**Selecting among crystals of two elements by density**

To find which of 12 crystals of two elements reaches a density of 10.577 g/cm³ within 0.300 g/cm³, the candidates are calculated one after another with UPET at the PET-OMAD-S level. The mean atomic mass of every candidate is already known and is listed in the following table.

\begin{tabular}{lrr}
\hline
candidate & structure & mean atomic mass (u) \\
\hline
TaAl & CsCl type & 103.97 \\
Li3Ag & P6\_3/mmc & 32.17 \\
IrRu & P4/mmm & 146.64 \\
Ni3Ge & Cu3Au type & 62.18 \\
LiMg & P-3m1 & 15.62 \\
BaCd & CsCl type & 124.87 \\
LuTe & NiAs type & 151.28 \\
Nb8In & I4/mmm & 95.34 \\
Al3W2 & Fmmm & 89.73 \\
CuSi4 & Ccce & 35.18 \\
Al3Cu & Cmmm & 36.12 \\
SbSe3 & P4/mmm & 89.67 \\
\hline
\end{tabular}

For crystals of two elements, earlier results show that the mean atomic mass and the density mostly rise together, with a higher mean atomic mass usually coinciding with a higher density, and the search made use of this. Beginning with Nb8In, one obtains a density of 8.789 g/cm³. Because the last value is too low, TaAl is chosen next for its higher mean atomic mass of 103.97 u, yielding 10.534 g/cm³. This value matches the target of 10.577 g/cm³ within the tolerance, so this crystal is the one sought.